### Matching a target density of states near the Fermi level within crystals that contain tantalum

Which of 12 crystals that contain tantalum has a density of states near the Fermi level of 0.707 states/eV per atom, within 0.030 states/eV per atom? The density of states near the Fermi level is calculated for one candidate at a time with PBE+SOC in GPAW 26.7.0. Structural relaxation was done beforehand with PBE, a different method from that of the calculations themselves. The table below gives the mean atomic mass of every candidate, which is known in advance.

```
candidate,structure,mean atomic mass (u)
TaB,rock salt,95.88
Ta3NbIr4,I4/mmm,175.58
HfTiTaN3,P3m1,74.89
TaSi3C4,P3m1,39.16
TaMo,Cmmm,138.45
Ta2AsP,Imm2,116.95
TaWSi4,C2/m,79.52
TaNbMo3,R3m,112.34
TaWCN,Pmm2,97.70
Ta3NbRu4,I4/mmm,130.00
Ta2SiGe,Pmmm,115.65
HfTaC2,R-3m,95.87
```

For crystals that contain tantalum, earlier results suggest that the density of states near the Fermi level is mostly higher where the mean atomic mass is higher. The choice of candidates follows this trend. The calculation for TaWCN, the first candidate, gives 0.095 states/eV per atom. Since the value is too low, the search turns to a higher mean atomic mass, choosing Ta3NbIr4 (175.58 u). It gives 0.824 states/eV per atom. Since the value is too high, the search turns to a lower mean atomic mass, choosing TaMo (138.45 u). It gives 0.716 states/eV per atom. Since the value is within the tolerance, this crystal is the answer, and no further crystals need to be checked.